Target: a band gap of 1.146 eV ± 0.020 eV for SiC (zinc blende). Setting varied: shear strain between [001] and [110]. Method: PBE+D2 in Quantum ESPRESSO 7.5. Runs are available only at 0, +1.8, +3.6 and +5.4 %.

Run 1 at 0 %: 1.367 eV. The first result, obtained at the outermost setting, exceeds the target. All remaining settings therefore lie in one direction, and the next run, with +1.8 %, gives 1.269 eV.

A linear estimate from the last two runs puts the target near +4.1 %. The closest setting available is +3.6 %, and it yields 1.153 eV. This is within the tolerance, and the search ends.